Finding the biaxial strain in its plane that gives W2Te3S (single layer) the wanted band gap

At which biaxial strain in its plane does W2Te3S (single layer) have a band gap of 1.21 eV? We accept a deviation of 0.02 eV. The calculations use rVV10 in VASP. The crystal structures were relaxed beforehand with another method, PBEsol. Only the settings -1.5, 0, +1.5 and +3 % can be used for the runs.

The first run is at +3 %. It gives 0.95 eV.
The first setting was at the edge of the range. Its result is too low. The remaining settings all lie on one side of it. Next comes +1.5 %, which gives 1.14 eV.
The step helped, but not enough. The next run is further on, at 0 %. It gives 1.25 eV.
The target 1.21 eV lies between the results for 0 % and +1.5 %. These two settings are neighbours. Neither result is within the tolerance. The closest is 0 %, with 1.25 eV. A straight line between the two results reaches the target at about +0.5 %.